Target mean nearest-neighbour distance of SiGeSn2 (P-4m2): search over biaxial strain in the (001) plane

For SiGeSn2 (P-4m2), the biaxial strain in the (001) plane is to be found at which the mean nearest-neighbour distance equals 2.631 Å to within 0.002 Å. The question is answered by calculations with r2SCAN, using GPAW 26.7.0. No settings other than 0, +1.2, +2.4 and +3.6 % were considered in the calculations.

The search is started at 0 %, where 2.618 Å is obtained. The next run used +2.4 %, which gave 2.644 Å. This setting was chosen on the side indicated by physics, since stretching a crystal usually moves its atoms apart and the preceding value was too low. The last two runs, joined by a straight line, place the target at about +1.2 %. At +1.2 %, the nearest setting available, 2.631 Å is obtained. The deviation from the target is within the tolerance. The search was therefore closed.